Computational search for a given maximum zone-centre phonon frequency without LO shift in crystals of three elements

The maximum zone-centre phonon frequency without LO shift of 13 crystals of three elements is computed candidate by candidate at the PBE level in VASP until a value of 591 cm⁻¹ within 20 cm⁻¹ is obtained.

Below, the candidates are given with the bulk modulus known from earlier calculations.

| candidate | bulk modulus (GPa) |
|---|---|
| HfTiN2 (P4/mmm) | 268.89 |
| VMoC2 (P4/mmm) | 320.09 |
| MgCuSn (half-Heusler) | 63.56 |
| Li2LuMg (Heusler) | 30.55 |
| Na3LiI4 (P-43m) | 11.57 |
| LaGaO3 (R-3c) | 160.71 |
| GaIn4Sb5 (Cm) | 37.93 |
| NaNbS2 (P6_3/mmc) | 77.38 |
| In2TeC (R3m) | 44.93 |
| Al3Sb2As (P3m1) | 53.56 |
| Cs2PbF6 (Fm-3m) | 11.69 |
| Mg2ZrO4 (spinel) | 142.12 |
| LiSc2Ga2 (P4/mbm) | 61.22 |

The choice of candidates is guided by earlier results for crystals of three elements, in which those with a higher bulk modulus mostly show a higher maximum zone-centre phonon frequency without LO shift.

For GaIn4Sb5, chosen as the starting candidate, the maximum zone-centre phonon frequency without LO shift is found to be 187 cm⁻¹. The result lies below the target, and the next candidate is therefore HfTiN2, whose bulk modulus is higher at 268.89 GPa. A value of 548 cm⁻¹ is obtained. Linear estimation based on the last two results indicates a bulk modulus of roughly 296.40 GPa. The candidate nearest to this, VMoC2 at 320.09 GPa, results in 595 cm⁻¹. The target of 591 cm⁻¹ is thus met by this crystal, and no further candidates were examined.